### Screening of crystals that contain fluorine by mean nearest-neighbour distance

Target for this search: a mean nearest-neighbour distance of 2.3746 Å, within 0.0300 Å, among 15 crystals that contain fluorine. The candidates are calculated one by one with PBEsol in the unnamed plane-wave code. As a guide, the mean atomic mass of each candidate is tabulated below.

```
candidate   structure  mean atomic mass (u)
Cs2SiF6         Fm-3m                    45
BaScBO3F2       P-62c                    35
H4NF           P6_3mc                     6
Rb4TaGaF12      P-3m1                    46
RbKAlAgF6       F-43m                    37
Cs2PtClF5        I4mm                    66
Y2ScInF12       I-42m                    35
CaCd3F8         Pm-3m                    44
Na2AgPdF6       Fm-3m                    37
RbBe2BO3F2        R32                    22
Rb4NbGaF12      P-3m1                    41
Rb2AgPdF6       Fm-3m                    50
GeF2             Pnma                    37
RbNaBi2F8        P2/m                    57
Ba6NO3F2         C2/m                    77
```

Among crystals that contain fluorine, a higher mean atomic mass has in earlier results mostly gone with a larger mean nearest-neighbour distance, and the selection is made accordingly. Starting with RbBe2BO3F2, the result was 1.6071 Å. The value lies below the target. The next calculation was for RbNaBi2F8, which has a higher mean atomic mass (57 u), and the result was 2.3571 Å. This identifies the crystal in question, and no further candidates were examined.